Target: a band gap of 2.34 eV, within 0.06 eV, among 9 crystals of three elements. Each candidate is calculated in turn with r2SCAN in VASP 6.6.1. Relaxation of the crystal structures had been carried out with r2SCAN+D3(BJ) beforehand.

Known values of mean atomic mass for all candidates are given in the following table.

```
candidate         mean atomic mass (u)
CuC2N3 (Cmcm)                     21.6
MoTeSe (R3m)                     100.8
HfNb2Te6 (P-31m)                 125.5
PtTeSe (P6_3mc)                  133.9
TiCl2F2 (Cmmm)                    31.4
In2TeSe (P3m1)                   109.1
Nb2PdS6 (C2/m)                    53.8
WSeS (Cm)                         98.3
HfTiS4 (C2/c)                     59.1
```

Among crystals of three elements, a higher mean atomic mass has mostly gone with a smaller band gap in earlier results, and the search uses this as a guide. Run 1: TiCl2F2, with 1.50 eV. The value is below target. A lower mean atomic mass should help, so CuC2N3 (mean atomic mass 21.6 u) was run next and gives 2.36 eV. At 2.36 eV, CuC2N3 satisfies the target in two runs.